Target for Pd2Ge (P-62m): a volume per atom of 15.18 Å³, within 0.02 Å³. I change the share of Pd replaced by Pt and calculate each setting with PET-OMAD-S in UPET 0.3.1. The settings open to me are 0, 16.7, 66.7, 83.3 and 100 %, and nothing else.

Run 1 at 0 %: 14.69 Å³. My starting point was already at the end of the range, and the result there was too low. That leaves only one direction to go, so the next run was 66.7 %, which gave 14.95 Å³. Right direction, not far enough. Next is 83.3 %, further on, which gives 15.06 Å³. Still short of the target after a step the right way. I tried 100 %, further on: 15.18 Å³. This is within tolerance, so the search ends after four runs.

For the record, these are all the runs in the order they were made.

```
share replaced (%)	volume per atom (Å³)
0	14.69
66.7	14.95
83.3	15.06
100	15.18
```